### A search for a target density of ZrHfTiN3 (P3m1) by adjusting the biaxial strain in the (0001) plane

Using PBEsol in Quantum ESPRESSO, we search for the biaxial strain in the (0001) plane that gives ZrHfTiN3 (P3m1) a density of 9.07 g/cm³, within 0.01 g/cm³. The choice is limited to -0.5, 0, +0.5 and +1 %, because runs were possible only at these settings.

At 0 %, the first calculation gives 9.17 g/cm³.

Up to this point the value was too high. It is known that stretching a crystal usually lowers its density, so the search moved to +1 % and obtained 9.07 g/cm³.

The result lies close enough to 9.07 g/cm³ to count as a match, and the search stopped here.